Finding a target estimated Vickers hardness among crystals of space group Cm that contain phosphorus

The task is to find, among 12 crystals of space group Cm that contain phosphorus, a crystal with an estimated Vickers hardness of 3.04 GPa, give or take 0.20 GPa. Calculations with PET-OMAD-S, carried out in UPET, are made for one candidate after another. Earlier calculations give the mean nearest-neighbour distance of each candidate, and these values are listed in the table below.

| candidate | mean nearest-neighbour distance (Å) |
|---|---|
| In4Sb3P | 2.69 |
| Al5GaInAs6P | 2.44 |
| Al2Ga3InP6 | 2.37 |
| AlGaSbP | 2.43 |
| In4SbAs2P | 2.62 |
| AlGa4As2P3 | 2.38 |
| Al7InSb2As2P4 | 2.43 |
| Ga4In2As3P3 | 2.43 |
| GaIn4BP6 | 2.33 |
| Al2B4Sb2As3P | 2.16 |
| Al3Ga3Sb2As3P | 2.45 |
| B6AsP5 | 1.96 |

Earlier results for crystals of space group Cm that contain phosphorus show that those with a larger mean nearest-neighbour distance mostly have a lower estimated Vickers hardness. This trend guides the choice of which candidate to try next.

We start with Al2Ga3InP6, for which the calculation gives 6.03 GPa. Being above the target, the result points toward a larger mean nearest-neighbour distance, so we calculate Al3Ga3Sb2As3P (2.45 Å) and find 5.28 GPa. A linear estimate from the last two results places the target at a mean nearest-neighbour distance of roughly 2.69 Å. Among those left, In4Sb3P, with 2.69 Å, is nearest, and its result is 2.93 GPa. This crystal is therefore the one the search was looking for.